Calculations in GPAW 26.7.0 with local orbitals with PBE are used here. They should find the biaxial strain in its plane at which W2MoTe2Se3S (single layer) reaches a band gap of 1.28 eV, within 0.01 eV. We may pick from -1.5, -0.75, 0, +0.75 and +1.5 %. No other setting can be run.

The first run, at 0 %, gives 1.36 eV. Too high, then. With one run, the direction is not yet clear. We try +1.5 % next and get 1.21 eV. Draw a straight line through the last two results. It hits the target at about +0.80 %. We run the nearest setting, +0.75 %, and get 1.28 eV. Close enough. The target of 1.28 eV is reached, and the search ends after three runs.